# Biaxial strain in the (0001) plane required for a target mean nearest-neighbour distance in AlBN2 (P3m1)

For AlBN2 (P3m1), the biaxial strain in the (0001) plane that gives a mean nearest-neighbour distance of 1.671 Å within 0.001 Å is determined with r2SCAN, using VASP 6.6.1. Calculations can be carried out at -3, -1.5, 0, +1.5 and +3 % and at no other settings.

The first run, at 0 %, gives 1.664 Å. Because stretching a crystal usually moves its atoms apart, and the value so far is too low, the search was moved to +1.5 %. A value of 1.671 Å was found. The target of 1.671 Å is thereby met within the tolerance. No further runs are needed.